### On the choice of share of Ca replaced by Sr for a specified transverse speed of sound in CaF2 (fluorite)

This section determines, by calculation with PBEsol in VASP 6.6.1, the share of Ca replaced by Sr that gives CaF2 (fluorite) a transverse speed of sound of 3.12 km/s to within 0.04 km/s. At settings other than 0, 25, 50, 75 and 100 %, no runs could be done.

The calculation at 0 % serves as a starting point and gives 3.60 km/s. At the outermost setting the first result exceeds the target. The remaining candidates all lie on one side of it, so 25 % follows, with the result 3.32 km/s.

Drawing a straight line through the two most recent results gives an estimate of about 43 %. At the nearest available setting, 50 %, the value is 3.10 km/s. The result therefore agrees with the target of 3.12 km/s within the tolerance, and no further run is needed.